# The pressure at which BaMnSb2 (I4/mmm) reaches the target lattice parameter a

The aim is to find the pressure at which BaMnSb2 (I4/mmm) has a lattice parameter a of 4.290 Å, to within 0.005 Å. Each run uses PBEsol in Quantum ESPRESSO. Runs can be performed at 0, 1, 2, 3 and 4 GPa and at no other settings.

Run one is made at 0 GPa and gives 4.379 Å. It is established that pressure usually shortens the lattice parameters. With the value so far too high, the search continues at 2 GPa. The result is 4.330 Å.

A straight line through the last two runs reaches the target at about 3.6 GPa. The nearest available setting is 4 GPa, which gives 4.288 Å. This meets the tolerance. The search is complete.